## Progress report: searching crystals of space group P4/nmm that contain oxygen for a given band gap

Among 10 crystals of space group P4/nmm that contain oxygen, I am looking for one with a band gap of 0.81 eV, within 0.07 eV. I calculate the band gap one candidate at a time with LAK in VASP. For the structures I used geometries previously relaxed with rev-vdW-DF2. For every candidate I already have the mean atomic mass, given in this table.

```json
[
  {"candidate": "CuGeO2", "mean atomic mass (u)": 42.0},
  {"candidate": "ZnPtO2", "mean atomic mass (u)": 73.1},
  {"candidate": "MgSn2O3", "mean atomic mass (u)": 51.6},
  {"candidate": "CuPbO2", "mean atomic mass (u)": 75.7},
  {"candidate": "ZnPbO2", "mean atomic mass (u)": 76.1},
  {"candidate": "GeSnO2", "mean atomic mass (u)": 55.8},
  {"candidate": "CdPbO2", "mean atomic mass (u)": 87.9},
  {"candidate": "PbO", "mean atomic mass (u)": 111.6},
  {"candidate": "SnPbO2", "mean atomic mass (u)": 89.5},
  {"candidate": "GePbO2", "mean atomic mass (u)": 78.0}
]
```

For crystals of space group P4/nmm that contain oxygen, the band gap is mostly larger where the mean atomic mass is higher, according to earlier results. This guided my choice.

1. The first candidate is CuPbO2, with a band gap of 0.00 eV.
2. Since the result is too low, I moved to SnPbO2, whose mean atomic mass is higher at 89.5 u. The result is 0.83 eV.

This is the crystal I was looking for, so the search ends after two runs.